The task is to find the strain along the line at right angles to a shortest lattice vector under uniaxial stress that brings the minimum direct gap of WMoSe4 (single layer) to 1.451 eV, within 0.006 eV. Each run is a calculation with PBE in PySCF 2.15.1. Each structure had first been relaxed with a different method, PBEsol. The choice of setting is limited. A run can be made at 0, +1.2, +2.4 and +3.6 % only.

A first calculation at 0 % yields 1.582 eV. The value from the first run is too high. That run used the outermost setting, so nothing lies further in that direction. We therefore turn to +2.4 %, and obtain 1.510 eV. On a linear estimate, the target lies at about +4.4 %. The nearest setting we can use is +3.6 %. There the value is 1.455 eV. This lies within the tolerance of the target, so the search ends.